Among 14 crystals that contain titanium, I look for one whose density of states near the Fermi level is 0.81 states/eV per atom within 0.03 states/eV per atom. Each candidate gets its own PBEsol calculation in the unnamed code. I list below the known mean nearest-neighbour distance of the candidates, as obtained in earlier calculations.

```
candidate  structure  mean nearest-neighbour distance (Å)
Ti6O           P-31m                                 2.07
TiAl3Ni2      P4/mmm                                 2.53
Ti3Pd2        I4/mmm                                 2.64
TiAl5Co       P4/mmm                                 2.51
Ti2SnC      P6_3/mmc                                 2.32
Ti2InC      P6_3/mmc                                 2.33
Ti2AlRu         P3m1                                 2.62
Ti2TaWN2        P4mm                                 2.15
TiVCN            R3m                                 2.07
Sr2TiMoO6       I4/m                                 2.11
TiFeTe4         P2/m                                 2.61
Ti2Ta2VC5       R-3m                                 2.15
TiIr2Mo5       P-4m2                                 2.52
Ti4MoN5         C2/m                                 2.08
```

Among crystals that contain titanium, a larger mean nearest-neighbour distance has mostly gone with a higher density of states near the Fermi level in earlier results, and this guides my choice.

First I calculate TiAl3Ni2 and get 0.56 states/eV per atom.

Too low, so I move to a larger mean nearest-neighbour distance and pick Ti3Pd2 (2.64 Å). The result is 1.17 states/eV per atom.

A straight line through the last two results puts the target at a mean nearest-neighbour distance of about 2.58 Å. Of the candidates left, TiFeTe4 comes nearest, with 2.61 Å, and it gives 0.75 states/eV per atom.

Since this falls short, the next candidate should have a larger mean nearest-neighbour distance. I choose Ti2AlRu, at 2.62 Å, and get 0.82 states/eV per atom.

The result lies within the tolerance, so this crystal is the one sought.